**Target Debye temperature among crystals of space group Cmcm**

This search goes through 8 crystals of space group Cmcm to find a Debye temperature of 558 K within 10 K. The calculations use PBEsol in VASP, one candidate at a time.

We list the mean nearest-neighbour distance of the candidates in the table below. The values are taken from earlier calculations.

```json
[
  {"candidate": "MgVO3", "mean nearest-neighbour distance (Å)": 1.8238},
  {"candidate": "CaSi", "mean nearest-neighbour distance (Å)": 2.7418},
  {"candidate": "ScCN2F", "mean nearest-neighbour distance (Å)": 1.5618},
  {"candidate": "CaGe", "mean nearest-neighbour distance (Å)": 2.8232},
  {"candidate": "CaSn", "mean nearest-neighbour distance (Å)": 3.0619},
  {"candidate": "KCuS2", "mean nearest-neighbour distance (Å)": 2.4410},
  {"candidate": "AlMoB", "mean nearest-neighbour distance (Å)": 2.1494},
  {"candidate": "TiAl2", "mean nearest-neighbour distance (Å)": 2.7217}
]
```

Earlier results for crystals of space group Cmcm show that those with a larger mean nearest-neighbour distance mostly have a lower Debye temperature. This guides the choice among the candidates. For CaSi, the first candidate, the Debye temperature is 472 K. Too low a result calls for a smaller mean nearest-neighbour distance. The candidate KCuS2, at 2.4410 Å, gives 194 K. Contrary to the expected trend, KCuS2 lies further from the target. The mean nearest-neighbour distance alone does not decide the outcome. Since the value is too low, ScCN2F is taken next for its smaller mean nearest-neighbour distance of 1.5618 Å. The result is 556 K. This crystal is the one that was sought. Its value matches the target of 558 K within the tolerance.